Target: a mean nearest-neighbour distance of 2.8407 Å for Al (fcc), within 0.0020 Å. The setting varied is shear strain between [001] and [110], and the mean nearest-neighbour distance is calculated with PET-OMat-S using UPET. Only the following settings can be checked: 0, +1.12, +2.25 and +3.38 %.

First, at 0 %: 2.8533 Å. Run one was made at the end of the range and returned too high a value. That leaves settings on one side only. +2.25 % comes next and gives 2.8306 Å. Drawing a straight line through the last two results puts the target near +1.2 %. At +1.12 %, the nearest setting available, the result is 2.8420 Å. That is within tolerance of the target, so the search stops here.